The task is to find, among 17 crystals that contain aluminium, one whose elastic constant C33 is 230.77 GPa to within 20.00 GPa. Each candidate is calculated separately with PET-MAD-S 1.6 in UPET 0.3.1.

For each candidate the formation energy is already known from earlier calculations:

| candidate | structure | formation energy (eV/atom) |
|---|---|---|
| Al5GaP2N4 | P3m1 | -0.9739 |
| TaAl2WN4 | P3m1 | -0.9536 |
| AlInBN3 | P3m1 | -0.5046 |
| Al3B2As2N3 | R3m | -0.4991 |
| Sc2AlGaN4 | R3m | -1.4891 |
| Hf4Al2CN | P-3m1 | -0.9824 |
| Ti3VAl2N2 | P3m1 | -1.1964 |
| Al4AsP3 | R3m | -0.7008 |
| Al2GaBAs4 | P3m1 | -0.2775 |
| AlGa2InSb4 | R3m | -0.2263 |
| TiNbAl6 | P4/mmm | -0.4545 |
| InAlN2 | R3m | -0.7595 |
| Al2In4Sb5P | P3m1 | -0.2391 |
| Al4P3N | R3m | -0.6985 |
| AlGaSbP | P3m1 | -0.2984 |
| AlInS3 | R32 | -0.9722 |
| Al2GaSbP2 | P3m1 | -0.4860 |

Among crystals that contain aluminium, a higher formation energy mostly goes with a lower elastic constant C33, according to earlier results. We use this to choose the next candidate. First, Al3B2As2N3 is calculated. The result is 195.35 GPa. The value falls short of the target, which points to a crystal with a lower formation energy. Al4P3N has -0.6985 eV/atom, and its calculation gives 223.22 GPa. The search is therefore complete after two runs, and this crystal is the answer.